**Finding the pressure that gives CaS (rock salt) its target lattice parameter a**

We want the pressure at which the lattice parameter a of CaS (rock salt) comes to 5.6457 Å, give or take 0.0050 Å. Calculations with r2SCAN in GPAW should tell us. We can run the calculations at 0, 1, 2 and 4 GPa and at no other settings.

First up is 0 GPa, giving 5.7041 Å.

So far the result is too high. We know that pressure usually shortens the lattice parameters, so that points to 2 GPa as the next setting. It gives 5.6461 Å. Good enough: it is inside the tolerance band around 5.6457 Å, so no further runs are needed.